Calculations with PBE in CP2K are performed on one candidate at a time to find which of 9 crystals of space group Pnma that contain germanium has a formation energy of -0.463 eV/atom, within 0.090 eV/atom. Each candidate's mean atomic mass, already known, is given in the table below.

| candidate | mean atomic mass (u) |
|---|---|
| GeAs2S4 | 50 |
| SrCaGe | 67 |
| TiNiGe | 60 |
| PtGe | 134 |
| LiTaGeO5 | 43 |
| CoGe | 66 |
| RhGe | 88 |
| LiNbGeO5 | 32 |
| Al2GeO5 | 26 |

In earlier results for crystals of space group Pnma that contain germanium, crystals with a higher mean atomic mass were mostly found to have a higher formation energy, and this was taken into account in choosing the next candidate.

A value of -2.176 eV/atom is found for the first candidate, LiNbGeO5. The result lies below the target. Accordingly, RhGe, whose mean atomic mass of 88 u is higher, is calculated next and gives -0.503 eV/atom. The target of -0.463 eV/atom is reached within the tolerance, and the search was completed after two runs with this crystal.